This record addresses the following question: which of 12 crystals that contain phosphorus has an effective electron mass of 0.109 mₑ, within 0.010 mₑ? The effective electron mass is calculated for one candidate at a time with r2SCAN in VASP. All calculations start from structures previously relaxed with PBEsol. The minimum direct gap of each candidate is known from earlier calculations and is listed below.

| candidate | structure | minimum direct gap (eV) |
|---|---|---|
| Al2BP3 | I-4m2 | 1.263 |
| Al4As3P | R3m | 2.583 |
| In2TlP3 | P3m1 | 0.314 |
| Al4AsP3 | R3m | 2.604 |
| AlB2PN2 | I-4m2 | 1.486 |
| Al4Sb3P | Pmm2 | 0.950 |
| AlGa4In2P7 | Imm2 | 1.640 |
| NaInPI | R3m | 1.696 |
| Li3PO4 | I4/mmm | 4.035 |
| Al2AsP | R3m | 2.610 |
| AlInSbP | P-4m2 | 0.550 |
| AlGaInP3 | P3m1 | 1.553 |

In earlier results for crystals that contain phosphorus, the effective electron mass was mostly larger when the minimum direct gap was larger. This tendency is used to select among the candidates.

Calculated first, NaInPI has an effective electron mass of 0.377 mₑ.

To bring the result down, a crystal with a smaller minimum direct gap is chosen, namely In2TlP3 at 0.314 eV, and it yields 0.027 mₑ.

A linear estimate from the last two results places the target near a minimum direct gap of 0.638 eV. The closest remaining candidate is AlInSbP, at 0.550 eV, which yields 0.105 mₑ.

This crystal is the one that was sought, and the search ends here.